We want the strain along [1-100] under uniaxial stress at which Ti2CN (R-3m) has a Fermi velocity of 5.82 ×10⁵ m/s, give or take 0.01 ×10⁵ m/s. I used PBE in GPAW to find it. I can only run it at 0, +1.5, +3 and +4.5 %.

I started at +3 %. That gives 5.77 ×10⁵ m/s. The result falls short of the target. One run can't tell me which way to move, so I tried +4.5 % as well. It came out at 5.75 ×10⁵ m/s.

A straight line through the last two runs reaches the target at about -0.8 %. The nearest available setting is 0 %, which gives 5.89 ×10⁵ m/s. The results at 0 % and +3 % bracket the target. The next run was at +1.5 %, in between, and gives 5.82 ×10⁵ m/s. This one is within the tolerance. The search is finished.